Which of 13 crystals that contain palladium has a density of 8.6 g/cm³, within 0.3 g/cm³? We calculate the density with PBE in CP2K, one candidate at a time. The mean atomic mass of the candidates is already available and is listed here.

```
candidate           mean atomic mass (u)
SrZrPd4Si4 (P4mm)                   71.7
InNiPd2 (F-43m)                     96.6
Pd2Pt4Si3 (Amm2)                   119.7
Rb4PdPtF12 (R-3m)                   48.4
PdTe2 (Pa-3)                       120.5
NiPd2RuGe4 (Pm)                     82.9
Ag2PdSn (Pm)                       110.2
KAgPdBr4 (Pmmm)                     81.9
Li2PdO2 (Immm)                      30.5
TiPdSi4 (R-3m)                      44.4
ZrPd (CsCl type)                    98.8
Pd3Ru (Cu3Au type)                 105.1
Pd2Ge (P-62m)                       95.2
```

For crystals that contain palladium, earlier results point to a simple trend: the mean atomic mass and the density tend to rise together, so a higher mean atomic mass mostly means a higher density. That trend guides our choice.

Starting with Pd2Pt4Si3, we find a density of 13.5 g/cm³.

The value lies above the target, so we turn to SrZrPd4Si4, whose mean atomic mass of 71.7 u is lower. It comes out at 6.8 g/cm³.

Joining the last two results with a straight line points to a mean atomic mass of about 84.6 u. Among the remaining crystals, NiPd2RuGe4 is closest with 82.9 u. It yields 8.8 g/cm³.

That makes this crystal the one we wanted, and the search is done.